We search 10 crystals that contain tin for an effective hole mass of 0.344 mₑ, within 0.060 mₑ, using LAK calculations in VASP, one candidate after another. The crystal structures were relaxed beforehand with r2SCAN, a different method from the one used for these values.

From earlier calculations, the band gap is already known for each candidate:

| candidate | structure | band gap (eV) |
|---|---|---|
| BaSrTiSnO6 | Pmmm | 3.323 |
| SiGe4Sn | I-4m2 | 0.556 |
| SnS | Pnma | 1.357 |
| CsSnI3 | P4/mbm | 0.691 |
| Sr3Hf2SnO9 | P4/mmm | 4.101 |
| ZnSnN2 | P2_1/c | 0.765 |
| Ca2HfSnO6 | C2/m | 5.126 |
| ZrSi2Ge4SnO16 | Cm | 3.165 |
| MgSc2SnO6 | Imm2 | 2.319 |
| Si2Ge3Sn | Pmn2_1 | 0.457 |

Earlier results for crystals that contain tin show that those with a larger band gap mostly have a larger effective hole mass, and this guides the choice. We start with SnS. Its effective hole mass comes out as 0.602 mₑ. Since the result is too high, we pick a crystal with a smaller band gap, namely ZnSnN2 (0.765 eV), and get 0.306 mₑ. This crystal matches the target of 0.344 mₑ within the tolerance, so it is the one we were looking for.